Here is our question. Which of 13 crystals that contain oxygen has a band gap of 4.8 eV, within 0.2 eV? We calculate the band gap for one candidate at a time, using PBEsol in GPAW.

The table below lists the mean atomic mass of every candidate. These values are already known.

| candidate | structure | mean atomic mass (u) |
|---|---|---|
| LaMg2SbO6 | R-3 | 41 |
| CuSnO2 | I4mm | 54 |
| Na2CaV4O12 | P4/nbm | 25 |
| SiCO4 | I4_1md | 17 |
| Ti2CO2 | I-4m2 | 28 |
| Nb2SnPb3O9 | P-3m1 | 71 |
| Si6GeSnO16 | C2/m | 26 |
| Si3GeO8 | P-4m2 | 24 |
| HfSi2Ge3Sn2O16 | Pmm2 | 39 |
| MgZn5O6 | C2 | 37 |
| Sr2CeSnO6 | P4/mmm | 53 |
| HfO | rock salt | 97 |
| TaNbV2O8 | Pmm2 | 42 |

The mean atomic mass is a good guide here. For crystals that contain oxygen, earlier results show that a higher mean atomic mass mostly means a smaller band gap. We choose candidates with this in mind.

Let us begin with Na2CaV4O12. Its band gap is 2.8 eV.

This result is too low. So we pick a crystal with a lower mean atomic mass. We choose SiCO4, whose mean atomic mass is 17 u. It gives 4.8 eV.

Here we have found the crystal we were looking for. No more candidates need checking.